Volume per atom of WMoN2 (Pmm2) as a function of biaxial strain in the (100) plane

At which biaxial strain in the (100) plane does WMoN2 (Pmm2) reach a volume per atom of 9.97 Å³, within 0.02 Å³? This is determined by calculations with PBE in VASP 6.6.1. Runs exist for -3, -2, -1 and 0 % only. Other settings are not covered.

Starting value: 10.30 Å³ at 0 %. Value so far: too high. Physically, stretching a crystal usually gives it more volume. The search therefore moves to −1 %, with the result 10.17 Å³.

From the last two points, a straight line predicts the target at about −2.5 %. Running at −3 %, the nearest available value, gives 9.92 Å³. The target falls between the values obtained at −3 % and −1 %, so the next run is at −2 %. Result: 10.04 Å³. No setting reaches the target. −3 % and −2 % are neighbouring settings whose results bracket 9.97 Å³, but neither lies within the tolerance. The closest is −3 %, with 9.92 Å³. Linear interpolation between the two results reaches 9.97 Å³ at about −2.6 %.